## The band gap of Bi2SeO5 (Aem2) as a function of biaxial strain in the (010) plane

The aim is to determine at which biaxial strain in the (010) plane the band gap of Bi2SeO5 (Aem2) reaches 2.84 eV, within 0.01 eV. This is addressed with calculations at the rVV10 level in the unnamed plane-wave code. Calculations are available only at 0, +1.5, +3 and +4.5 %.

A first calculation at 0 % yields 2.66 eV. A value that is too low at the very edge of the range leaves only one direction open. Accordingly, +3 % is tried next, with a result of 2.79 eV.

The last two results, joined by a straight line, point to about +4.2 %. The nearest available setting is used, at +4.5 %, and gives 2.84 eV. This satisfies the tolerance. The search therefore ends, having required three runs in total.